### The lattice parameter b of Ni7IrSi8 (Cm) as a function of the pressure

The question here is at which pressure the lattice parameter b of Ni7IrSi8 (Cm) comes to 6.610 Å, to within 0.003 Å. Calculations with PBEsol in VASP are used to find it. Calculations can be run only at the settings 0, 2, 4 and 6 GPa.

The first run, at 2 GPa, gives 6.631 Å. We know that pressure usually shortens the lattice parameters. With the current value too high, this points to 4 GPa as the next setting, and the run there gives 6.611 Å. Since this falls within the tolerance, the search ends after two runs.